Finding the biaxial strain in the (001) plane that gives HfSnO4 (Cmmm) the desired density

The aim here is to find the biaxial strain in the (001) plane at which the density of HfSnO4 (Cmmm) reaches 7.66 g/cm³ within 0.02 g/cm³, using PBEsol calculations in CP2K. Runs are available at 0, +1, +2 and +3 % and at no other settings, which means the setting in question can only be one of these.

The initial run is made at 0 % and gives 8.00 g/cm³.

It is known that stretching a crystal usually lowers its density. With the current value too high, this pointed the search toward +2 %, and the run there gave 7.78 g/cm³.

Drawing a straight line through the two most recent points puts the target at roughly +3.1 %, and the run at +3 %, the nearest available setting, yields 7.67 g/cm³.

This satisfies the tolerance, and the search is complete.